## Finding the biaxial strain in the (0001) plane at which ZrS2 (CdI2 type) has a desired minimum direct gap

The aim was to find the biaxial strain in the (0001) plane at which ZrS2 (CdI2 type) attained a minimum direct gap of 1.251 eV within 0.005 eV. Calculations were performed with LDA in PySCF. The calculations were carried out on structures relaxed with PBE+D3(BJ). Only the settings 0, +0.5, +1 and +1.5 % were available for the calculations.

The search began at 0 %, which gave 1.283 eV. With the first result too high at an end of the available range, all remaining candidates lay on a single side. +1 % was tried next and gave 1.215 eV. A linear estimate from the last two runs placed the target near +0.47 %. The run at +0.5 %, the closest available setting, yielded 1.248 eV. The target of 1.251 eV was thus met within the tolerance, and no further runs were made.